This part concerns CuSbS2 (Pnma). Using PBEsol calculations in GPAW 26.7.0, I search for the strain along [001] under uniaxial stress at which its minimum direct gap is 0.916 eV, give or take 0.005 eV. I have set up calculations at -0.5, 0, +0.5 and +1 % only. Settings between these values are not possible.

At 0 % I get 0.931 eV. The result lies above the target. To find out which way to go, I added a run at -0.5 %, with a result of 0.904 eV. No setting meets the tolerance. The target of 0.916 eV lies between the results for -0.5 % and 0 %, which are neighbours among the available settings, but neither result is close enough. The closer of the two is -0.5 %, at 0.904 eV. A straight line between the two results reaches the target at about -0.28 %.